Finding the biaxial strain in the (0001) plane that gives Al2O3 (R-3c) a chosen minimum direct gap

For Al2O3 (R-3c), the question is which biaxial strain in the (0001) plane brings the minimum direct gap to 10.562 eV, within 0.030 eV. Runs with DD-r2SCANH in VASP settle it. A word on the structures: they were relaxed with HSE06 before the calculations reported here. For this question the available settings are -2.25, -1.5, -0.75 and 0 %, and the answer must be drawn from among them.

A first calculation at -0.75 % yields 10.255 eV.

Since the value is too low and a single run gives no direction, a further run follows at -2.25 %. It gives 10.572 eV.

This lies within the tolerance of the target, so the search ends after two runs.